This section locates, by PET-MAD-S 1.6+D3(BJ) calculations in UPET, the pressure for which the density of Rb2SrSnIBr5 (Pmmm) equals 3.628 g/cm³ within 0.020 g/cm³. Calculations are available only at 0, 0.5, 1 and 2 GPa.

A first run at 1 GPa returns 3.789 g/cm³. The value so far is too high. Since pressure raises the density, the next run used 0 GPa, which gave 3.619 g/cm³. This value falls within the tolerance, and no further runs are needed.